The question is which of 12 crystals that contain gallium reaches a minimum direct gap of 2.073 eV, to within 0.100 eV. Each candidate is calculated separately with PBE, using GPAW. The structures used here are not relaxed with the same method. They were relaxed earlier with PBEsol.

Below, the candidates are listed together with their mean atomic mass, which is known beforehand.

| candidate | structure | mean atomic mass (u) |
|---|---|---|
| Sc2GaN3 | I4/mmm | 33.6 |
| ZnGa2GeO6 | I4/m | 37.3 |
| Ga2AsP | C2/m | 61.3 |
| AlGaIn6N8 | P3m1 | 56.1 |
| ScGaCu2O4 | P-3m1 | 38.2 |
| Al3GaO6 | Cm | 24.7 |
| Ga5InN6 | R3 | 45.6 |
| ScGaN2 | Pna2_1 | 35.7 |
| Sc2Al2GaInN6 | C2 | 34.4 |
| ScAl2GaO6 | Cm | 26.5 |
| Na3GaO3 | C2/m | 26.7 |
| Ga3InP4 | I-42m | 56.0 |

Among crystals that contain gallium, a higher mean atomic mass mostly goes with a smaller minimum direct gap, as earlier results show. We use this to choose among the candidates. The first calculation is for Na3GaO3 and gives 2.663 eV. The result is above the target. The next choice is a crystal with a higher mean atomic mass: Sc2Al2GaInN6, at 34.4 u. It gives 2.070 eV. So the answer is Sc2Al2GaInN6, with 2.070 eV, found after two runs.